We sought, among 14 crystals that contain indium, a crystal with an effective electron mass of 0.12 mₑ, within 0.02 mₑ. The effective electron mass was calculated for one candidate at a time with MS2 in VASP. The atomic positions and cell parameters used were those obtained from a previous PBEsol relaxation. Each candidate's band gap is already known from earlier calculations, and the values are tabulated as follows.

| candidate | structure | band gap (eV) |
|---|---|---|
| AlIn3SbP3 | R3m | 0.645 |
| AlGaInAs3 | Imm2 | 0.930 |
| Sc2In2BN5 | Cm | 0.937 |
| AlGaIn2N4 | P3m1 | 0.502 |
| YInN2 | I4_1/amd | 1.399 |
| NaIn2AgS4 | C2/m | 1.338 |
| ScInCu2O4 | C2/m | 1.199 |
| ScInN2 | P3m1 | 1.475 |
| Ga3InP4 | R3m | 1.521 |
| AlInSbP | P3m1 | 0.476 |
| Sc2GaIn2N5 | Cm | 1.836 |
| Y2Sc2InN5 | P1 | 1.041 |
| Sc2AlIn2N5 | Cm | 2.208 |
| AlGa4InN6 | P3m1 | 1.101 |

The choice of the next candidate draws on earlier results for crystals that contain indium, in which a larger band gap was mostly accompanied by a larger effective electron mass. The first candidate is Sc2GaIn2N5, for which the effective electron mass comes out at 0.19 mₑ. Since the result is too high, a candidate with a smaller band gap was selected, namely Ga3InP4 (1.521 eV), which gives 0.16 mₑ. From the last two results, a linear estimate gives a band gap of approximately 1.101 eV. Among the candidates not yet calculated, AlGa4InN6 (1.101 eV) is nearest, and its value is 0.16 mₑ. As the result exceeds the target, we turned to Sc2In2BN5, whose band gap is smaller (0.937 eV). The calculated value is 0.25 mₑ. The calculation for Sc2In2BN5 runs counter to the rule of thumb, indicating that factors other than the band gap also play a role. Since the result is too high, a candidate with a smaller band gap was selected, namely AlInSbP (0.476 eV), which gives 0.11 mₑ. The search thus ends with this crystal, whose value agrees with the target of 0.12 mₑ within the tolerance.